## Search among crystals that contain indium for a target formation energy

Among 10 crystals that contain indium, which one has a formation energy of −2.608 eV/atom, within 0.100 eV/atom? LDA calculations in SIESTA are run for one candidate at a time.

Known mean nearest-neighbour distance, taken from earlier calculations, per candidate:

```
candidate,mean nearest-neighbour distance (Å)
GaInSbN (R3m),2.205
In3AgAs2Se2 (P-4m2),2.606
AlInSe3 (R-3c),2.541
NbInO4 (P2/c),1.950
InAu3Sb (P2/m),2.775
GaIn2SbAs2 (P3m1),2.576
InBSb2 (R3),2.260
Ga3In2N5 (R3m),1.968
InCuAgPd3 (P3m1),2.625
ScAlIn2O6 (R3),1.972
```

Earlier results for crystals that contain indium show that a larger mean nearest-neighbour distance mostly goes with a higher formation energy. This guides the choice.

Run 1 is AlInSe3. Its formation energy comes out as −0.579 eV/atom. Too high, so the search moves to a smaller mean nearest-neighbour distance. Ga3In2N5 has 1.968 Å and gives −0.624 eV/atom. Above the target. A smaller mean nearest-neighbour distance is needed, so NbInO4 comes next, with 1.950 Å. Its result is −2.634 eV/atom. That matches −2.608 eV/atom. Search done after three runs.